Out of 12 crystals with the fluorite structure, we wanted the one whose effective hole mass is 0.669 mₑ, give or take 0.090 mₑ. Each candidate was calculated in turn with PBE, using FLEUR MaX-R8.1. Before these calculations, the structures were relaxed with PBEsol, which is a different method from the one used for the values here. The table below lists the band gap for each candidate, as known from earlier calculations.

```
candidate  band gap (eV)
TiO2                1.14
SrF2                7.03
BaF2                6.90
CdF2                3.12
PbCl2               3.38
MgF2                6.48
HfO2                3.85
SrCl2               5.45
ZrO2                3.39
SrH2                0.84
BaCl2               5.66
CaCl2               4.84
```

Earlier results for crystals with the fluorite structure show that those with a larger band gap mostly have a larger effective hole mass. That gives a sensible way to choose which candidate to try.

For the first run I took CaCl2, and the result is 0.924 mₑ.

The result is above the target. I therefore moved to a crystal with a smaller band gap, namely ZrO2 (3.39 eV), which gives 0.708 mₑ.

This is close enough to the target of 0.669 mₑ, so the search ends here, after two runs.